Which shear strain between [010] and [100] brings the minimum direct gap of TaNbO5 (P2/m) to 2.265 eV? We accept anything within 0.003 eV. To find out, we run PBEsol in VASP. There are runs at 0, +1.12, +2.25 and +3.38 %. Those are the only settings we can use.

The first run is at 0 %. It gives 2.105 eV. At the extreme setting used first, the computed value is too low. The remaining settings lie on a single side, and +2.25 % is taken next. It gives 2.257 eV.

The trend is right. We just need more of it, so we run at +3.38 %. That gives 2.265 eV. This is close enough to 2.265 eV. We are done, after three runs.